Consider Si11Ge (Cm). Calculations with optB88-vdW in SIESTA are used to find the biaxial strain in the (001) plane at which its minimum direct gap equals 1.02 eV, to within 0.02 eV. The crystal structures used here had been relaxed beforehand with another method, PBE. Only the settings 0, +1.2, +2.4 and +3.6 % are open to calculation, so the search proceeds over this list alone.

At 0 %, the starting point, the result is 1.13 eV.

The first run sat at the very edge of the available settings, and its value came out too high. That leaves only one direction in which to move, so the next run uses +1.2 %. The result is 1.01 eV.

This is within the tolerance of the target, so the search ends here.

Interpolation between the calculated points puts the setting for exactly 1.02 eV at roughly +1.10 %.